### Selection from crystals that contain magnesium by Young's modulus

Calculations with PBE in SIESTA were made, one candidate at a time, to find which of 8 crystals that contain magnesium had a Young's modulus of 52.26 GPa within 7.00 GPa.

Earlier calculations had already given the mean nearest-neighbour distance of every candidate. These values are listed below.

| candidate | structure | mean nearest-neighbour distance (Å) |
|---|---|---|
| MgZn2CdO4 | P3m1 | 2.019 |
| Mg3ScAg4 | Im-3m | 2.924 |
| LiMg | CsCl type | 2.971 |
| Li2MgSn | P4/mmm | 2.951 |
| Mg4SiGe | P4/mmm | 2.778 |
| Mg2SiO4 | spinel | 1.806 |
| Mg2SiSnO6 | R3 | 1.909 |
| MgZnO2 | Pmm2 | 1.999 |

The candidates were ordered using earlier results for crystals that contain magnesium: in those, a larger mean nearest-neighbour distance mostly meant a lower Young's modulus.

The search began with Mg4SiGe, which gave 103.65 GPa. Since the value exceeded the target, LiMg, with its larger mean nearest-neighbour distance of 2.971 Å, was taken next, giving 48.40 GPa. This was the crystal that was sought, and the search stopped after two runs.